Which of 11 crystals that contain gallium has a density of 4.327 g/cm³, within 0.090 g/cm³? We calculated the density one candidate at a time with PET-MAD-S 1.6 in UPET.

The mean atomic mass, already known for every candidate, is listed below.

| candidate | structure | mean atomic mass (u) |
|---|---|---|
| Al2GaInAsP3 | Pmm2 | 51 |
| Ga4As3F3 | C2 | 56 |
| Mg2GaAgS4 | Pmn2_1 | 44 |
| AlGa5P2N4 | P3m1 | 41 |
| Ga3Bi2P | Imm2 | 110 |
| Ga2BSb2As | P3m1 | 78 |
| GaInSbN | R3m | 80 |
| Ga3PN2 | P3m1 | 45 |
| Al3Ga3Cu2 | P-4m2 | 52 |
| Al3Ga3SbAs3P2 | Cm | 58 |
| AlGaIn4As6 | Cm | 84 |

In earlier results for crystals that contain gallium, the density was mostly higher where the mean atomic mass was higher. The search uses this as a guide.

1. For Ga2BSb2As, the first candidate, the density is 5.614 g/cm³.
2. The value is above the target, and the next candidate therefore has a lower mean atomic mass. For Al2GaInAsP3, with 51 u, the result is 3.786 g/cm³.
3. A linear estimate from the last two results points to a mean atomic mass of about 59 u. Among those left, Al3Ga3SbAs3P2 (58 u) is closest, with a result of 4.208 g/cm³.

Taken together, the results so far and the rule guiding the search place the wanted crystal at a mean atomic mass between 58 u and 78 u, but none of the remaining untried candidates falls in that range. The closest result was that of Al3Ga3SbAs3P2, at 4.208 g/cm³, so the search ends here after three runs without a match.